# Sc2SiGeO7 (Cm): setting the lattice parameter b by pressure

At which pressure does the lattice parameter b of Sc2SiGeO7 (Cm) reach 8.3882 Å, within 0.0200 Å? Calculations with PBE in VASP 6.6.1 answer this. Runs are possible only at 0, 4, 8 and 12 GPa.

At 0 GPa, the first run gives 8.7021 Å. The value so far is too high. Since pressure usually shortens the lattice parameters, the next run moves to 4 GPa, which gives 8.6045 Å. Drawing a straight line through the last two points puts the target near 12.9 GPa, so 12 GPa comes next and gives 8.3999 Å. The target of 8.3882 Å is met within the tolerance, and the search is complete after three runs.